Finding the share of Ga replaced by Al that gives InGaZnO4 (R3m) a wanted band gap

At which share of Ga replaced by Al does the band gap of InGaZnO4 (R3m) reach 4.22 eV, within 0.04 eV? We answer this with PBE0@PBE calculations in GPAW. All structures had first been relaxed with a separate method, PBE. The choice is limited to 0, 33.3, 66.7 and 100 %, the only settings at which runs can be made.

The first run, at 0 %, gives 3.67 eV. The first result, taken at an end of the range, was too low. That leaves settings on one side only, so we go on with 66.7 %, which yields 4.13 eV. We need to go further in the same direction. At 100 %, the result is 4.32 eV. The target of 4.22 eV lies between the results for 66.7 % and 100 %, yet both miss the tolerance. We therefore report 66.7 %, the closer one, with 4.13 eV. Drawing a line between the two results, we would reach the target near 82 %.

All runs described so far are collected in the following table in the order of calculation.

| share replaced (%) | band gap (eV) |
|---|---|
| 0 | 3.67 |
| 66.7 | 4.13 |
| 100 | 4.32 |